### Picking one of the crystals of space group Pm-3n by its density of states near the Fermi level

I searched 10 crystals of space group Pm-3n for one with a density of states near the Fermi level of 1.34 states/eV per atom, allowing 0.03 states/eV per atom either way. The density of states near the Fermi level of each candidate came from a separate LDA (VWN) calculation in FLEUR MaX-R8.1. The crystal structures themselves had been relaxed beforehand with a different method, PBEsol. The table below gives the mean atomic mass of each candidate, which was known in advance.

| candidate | mean atomic mass (u) |
|---|---|
| V3Pt | 87 |
| Nb3Rh | 95 |
| Zr3Hg | 119 |
| Mn3Ge | 59 |
| Zr3Tl | 120 |
| Nb3Ga | 87 |
| V3Ga | 56 |
| Zr3Au | 118 |
| V3Ge | 56 |
| V3Si | 45 |

A helpful pattern from earlier work on crystals of space group Pm-3n is that those with a higher mean atomic mass mostly have a lower density of states near the Fermi level. We can use that to decide which candidate to try.

Starting with V3Si, the calculated density of states near the Fermi level is 1.50 states/eV per atom.

That is too high, so the next candidate should have a higher mean atomic mass: V3Ga, with a mean atomic mass of 56 u. It gives 1.89 states/eV per atom.

The result for V3Ga moved away from the target, against the rule of thumb, so the mean atomic mass is not all that counts. The search goes on. Since the result is too high, Nb3Rh comes next. Its mean atomic mass of 95 u is higher. The calculation gives 0.79 states/eV per atom.

The value is too low. Going to a lower mean atomic mass leads to Mn3Ge at 59 u, which gives 1.57 states/eV per atom.

This is more than the target, which points toward a higher mean atomic mass. V3Pt, with 87 u, gives 1.35 states/eV per atom.

This is close enough to the target of 1.34 states/eV per atom, so the search ends here, after five runs.